Which of 8 films with (001) faces has an ionisation energy of 6.3 eV, within 0.1 eV? The search answers this by calculating one candidate at a time with PBEsol in VASP.

Previous calculations provide the mean nearest-neighbour distance of all candidates. The table below lists them.

\begin{tabular}{lrrr}
\hline
candidate & crystal structure & film & mean nearest-neighbour distance (Å) \\
\hline
Mg4ZnO5(001) & Immm & 7.5 Å & 2.03 \\
PbTe(001) & rock salt & 9.7 Å & 3.13 \\
In2O3(001) & C2/c & 10.6 Å & 2.04 \\
Ta2O5(001) & C2/c & 13.4 Å & 1.88 \\
RbTcO4(001) & I4\_1/a & 9.8 Å & 1.91 \\
ZrNF(001) & P2\_1/c & 7.9 Å & 2.05 \\
Mg6SiSn2(001) & Immm & 14.0 Å & 2.78 \\
KBrO4(001) & I4\_1/a & 13.0 Å & 1.84 \\
\hline
\end{tabular}

Within films with (001) faces, the ionisation energy is mostly lower where the mean nearest-neighbour distance is larger. This rule from earlier results directs the search. The search starts with ZrNF(001). The result is 3.0 eV. This is below the target. The next crystal is Ta2O5(001), whose mean nearest-neighbour distance of 1.88 Å is smaller. It gives 8.4 eV. A linear estimate gives about 1.95 Å for the mean nearest-neighbour distance. Among the remaining crystals, RbTcO4(001) at 1.91 Å is nearest. It gives 7.5 eV. Too high a value calls for a larger mean nearest-neighbour distance. The next candidate is In2O3(001), at 2.04 Å. The result is 6.3 eV. The result matches the target of 6.3 eV within the tolerance. The search ends with this crystal.